**A worked example: the density of TaC (rock salt) as a function of the strain along [111] under uniaxial stress**

Suppose we need the density of TaC (rock salt) to be 14.562 g/cm³, to within 0.010 g/cm³. At which strain along [111] under uniaxial stress does that happen? Calculations with PBE in CP2K can tell us. For this question, the allowed settings are -2, -1, 0, +1 and +2 %. A run at any other setting is not possible.

At 0 %, the first run comes out at 14.495 g/cm³. So far the value is too low. Since stretching a crystal usually lowers its density, the next setting should lie on the side this points to, so we try -2 %. It gives 14.624 g/cm³.

Next, we draw a straight line through the last two points. It meets the target near -1.0 %, so we run at -1 %, the closest setting, and get 14.558 g/cm³. We are now within the tolerance, which ends the search after three runs.

The table below lists every run described above, in the order in which it was made.

```
strain (%),density (g/cm³)
0,14.495
-2,14.624
-1,14.558
```